Which of 9 crystals that contain yttrium has a formation energy of -3.6205 eV/atom, within 0.1000 eV/atom? The formation energy is calculated with WC in SIESTA 5.4.2, one candidate at a time. The candidates and their known mean atomic mass are as follows.

| candidate | mean atomic mass (u) |
|---|---|
| Y2ScAlO6 (C2/m) | 35 |
| YInN2 (R3m) | 58 |
| YZrHf2 (Pmm2) | 134 |
| Y2AuO4 (I4/mmm) | 63 |
| YN (P6_3/mmc) | 51 |
| LuYO3 (I4/mcm) | 62 |
| YAl2InN4 (P2/m) | 39 |
| YScO3 (R-3c) | 36 |
| Y3InAs2Br6 (Fmmm) | 84 |

Among crystals that contain yttrium, those with a higher mean atomic mass have mostly had a higher formation energy in earlier results, and the search uses this.

1. Starting with YZrHf2 gives a formation energy of 0.0855 eV/atom.
2. The value lies above the target, so YAl2InN4 is chosen for its lower mean atomic mass, 39 u. It yields -1.1463 eV/atom.
3. Too high. Next is a crystal with a lower mean atomic mass: Y2ScAlO6, at 35 u. It gives -3.5927 eV/atom.

The result is within the tolerance. This crystal is the one sought, found after three runs.